We look for the number of layers that brings the minimum direct gap of SnS2 (P6_3mc) to 1.52 eV, within 0.02 eV, using PBE+D3(BJ) calculations in VASP. We can compute the crystal only at 1, 2, 3 and 4 layers.

The first run, at 2 layers, gives 1.67 eV. That is too high, and one run does not show which way to go, so we try 4 layers. It gives 1.53 eV. This result lies close enough to the target of 1.52 eV, and the search ends after two runs.